Candidates for a given effective electron mass from crystals that contain aluminium

Among 12 crystals that contain aluminium, which one has an effective electron mass of 0.56 mₑ? The tolerance is 0.03 mₑ. Candidates are calculated one after another with PBEsol in GPAW 26.7.0. All calculations start from structures that PBE had already relaxed.

The table below gives the band gap of each candidate, taken from earlier calculations.

| candidate | structure | band gap (eV) |
|---|---|---|
| ScAlO3 | R3m | 3.9 |
| La2ScAlO6 | P-6m2 | 3.2 |
| AlGaAg2Te4 | I-4 | 0.5 |
| BaScAlB2O7 | R3 | 4.5 |
| Al5GaN6 | P31m | 3.6 |
| La2ScAlO6 | P4/mmm | 2.9 |
| AlGa2InS6 | Cm | 1.0 |
| NaAlS2 | P3m1 | 0.6 |
| Zn3AlGa2In3O12 | Cm | 1.2 |
| La2Al3BiO9 | Cmmm | 3.0 |
| AlInP2 | P3m1 | 1.0 |
| Al4GaInB2P8 | Pm | 0.6 |

Within crystals that contain aluminium, the band gaps and effective electron masses from earlier results mostly rise together. A larger band gap thus points to a larger effective electron mass. This guides which candidate is tried next. Candidate one is AlGaAg2Te4. Its calculated effective electron mass is 0.06 mₑ. The target is higher than this result. A candidate with a larger band gap is therefore chosen. La2ScAlO6 (P4/mmm), at 2.9 eV, gives 0.58 mₑ. This matches the target of 0.56 mₑ within the tolerance. It is the crystal that was sought.